**Lattice parameter a of ZrTi2PdSi4 (Pm) as a function of share of Si replaced by Ge**

The share of Si replaced by Ge at which ZrTi2PdSi4 (Pm) attains a lattice parameter a of 5.205 Å, within 0.001 Å, is sought through calculations with PBEsol in VASP 6.6.1. The runs are restricted to 0, 6.25, 12.5 and 25 %.

Run one, at 6.25 %, gives 5.208 Å. To learn which way lowers the value, which is too high, a second run at 12.5 % follows, with 5.214 Å.

Reversing direction, the next run at 0 % yields 5.205 Å. This meets the target within the tolerance and concludes the search.

A complete list of the runs, in the order made, follows.

\begin{tabular}{lr}
\hline
share replaced (\%) & a (Å) \\
\hline
6.25 & 5.208 \\
12.5 & 5.214 \\
0 & 5.205 \\
\hline
\end{tabular}